### Choosing the biaxial strain in the (0001) plane to tune the in-plane stress of BaO (NiAs type)

We searched for the biaxial strain in the (0001) plane that brings the in-plane stress of BaO (NiAs type) to 1.6 GPa within 0.2 GPa, using PBE in VASP 6.6.1. No setting other than -1, -0.5, +0.5 and +1 % can be run.

At +0.5 %, the starting value is 0.8 GPa.

+1 % is run next, because the value is too low and more stretching needs more tensile stress. It gives 1.5 GPa.

This lies close enough to the target of 1.6 GPa, and the search is complete after two runs.